At which pressure does the lattice parameter b of ZrHfN (Cmmm) come to 7.61 Å, within 0.01 Å? Calculations with PBEsol in VASP 6.6.1 answer this. Keep in mind that calculations are possible at 0, 4, 8 and 16 GPa only.

We start at 4 GPa and obtain 7.56 Å. So far the result is too low, and it is known that pressure usually shortens the lattice parameters. The search therefore continues with 0 GPa and obtains 7.61 Å. With this, the result is within the tolerance and we stop after two runs.